The question is at which biaxial strain in the (001) plane the strain normal to the plane of CdO (rock salt) reaches -1.764 %, within 0.200 %. I answer it with r2SCAN calculations in VASP. The set of settings I can compute is fixed to -2, -1, +1 and +2 %, and no other setting can be checked.

I start at +1 %. The result is -0.963 %.

The result so far is too high. Since a crystal that is stretched in a plane usually gets thinner across it, I move to +2 %, which gives -1.870 %. This is within the tolerance, so I stop here.